## A search among crystals of four elements for a given elastic constant C13

An elastic constant C13 of 97 GPa, within 3 GPa, is to be found among 16 crystals of four elements. Calculations with PET-MAD-S 1.6 in UPET 0.3.1 are carried out for one candidate at a time.

Earlier calculations provide the mean nearest-neighbour distance for every candidate. These values are collected in the following table.

| candidate | structure | mean nearest-neighbour distance (Å) |
|---|---|---|
| Nb2Mo2As3C | P3m1 | 2.4539 |
| BaScGeF | P4/nmm | 2.7128 |
| Zr3Hf4C3N4 | I4mm | 2.2797 |
| BaSn2AsP | P4mm | 2.8302 |
| BaSrCdAs2 | P3m1 | 3.0120 |
| In6SbAs3P2 | P3m1 | 2.6162 |
| ZnCdAsI | R3m | 2.5291 |
| TiNb2CN2 | I4/mmm | 2.1321 |
| AlGaIn2N4 | P3m1 | 1.9895 |
| AlIn2As2P | I-4m2 | 2.5162 |
| Hg4TeSe2S | P3m1 | 2.6599 |
| Li2PbSbP | P4mm | 2.6862 |
| Al2In4PN5 | P3m1 | 2.0805 |
| Mg2Hg4Te3S3 | P3m1 | 2.6427 |
| Cd2SnPb2Te5 | R3m | 3.1259 |
| Sc4Zn2CuIr | R-3m | 2.8106 |

Earlier results for crystals of four elements show that those with a larger mean nearest-neighbour distance mostly have a lower elastic constant C13. This is used to guide the choice of candidates. The search begins with Li2PbSbP, and its elastic constant C13 is found to be 27 GPa. The value is too low. The next candidate is therefore Al2In4PN5, whose mean nearest-neighbour distance is smaller, at 2.0805 Å, and for which 90 GPa is obtained. If the last two results are joined by a straight line, the target corresponds to a mean nearest-neighbour distance of about 2.0132 Å. Among the remaining crystals, AlGaIn2N4, at 1.9895 Å, lies nearest. It yields 97 GPa. With this, the crystal that was sought has been found.